The question is which of 10 crystals of space group Imm2 has a longitudinal speed of sound of 2.235 km/s, within 0.200 km/s. I calculated the longitudinal speed of sound for one candidate at a time, with PBE in the unnamed plane-wave code.

Earlier calculations give the mean nearest-neighbour distance of each candidate. Here they are:

```json
[
  {"candidate": "ZnHg2TeS2", "mean nearest-neighbour distance (Å)": 2.493},
  {"candidate": "TiNbMo2", "mean nearest-neighbour distance (Å)": 2.720},
  {"candidate": "Hf3Pb3N8", "mean nearest-neighbour distance (Å)": 2.181},
  {"candidate": "TiTaN2", "mean nearest-neighbour distance (Å)": 2.171},
  {"candidate": "YScInN3", "mean nearest-neighbour distance (Å)": 2.308},
  {"candidate": "Zr3Hf3N8", "mean nearest-neighbour distance (Å)": 2.129},
  {"candidate": "TiNb3N4", "mean nearest-neighbour distance (Å)": 2.202},
  {"candidate": "PtSnSe2S2", "mean nearest-neighbour distance (Å)": 2.491},
  {"candidate": "ScInTeS2", "mean nearest-neighbour distance (Å)": 2.541},
  {"candidate": "TaVN2", "mean nearest-neighbour distance (Å)": 2.126}
]
```

For crystals of space group Imm2, earlier results link the two properties in opposite directions. Those with a larger mean nearest-neighbour distance mostly have a lower longitudinal speed of sound. I picked candidates on that basis. The first candidate is Hf3Pb3N8. Its longitudinal speed of sound comes out as 4.831 km/s. That is too high. So the next candidate has a larger mean nearest-neighbour distance: PtSnSe2S2, at 2.491 Å. It gives 3.420 km/s. The value is too high. Next came ScInTeS2, with a larger mean nearest-neighbour distance of 2.541 Å. That gives 2.334 km/s. That settles it, after three runs in total.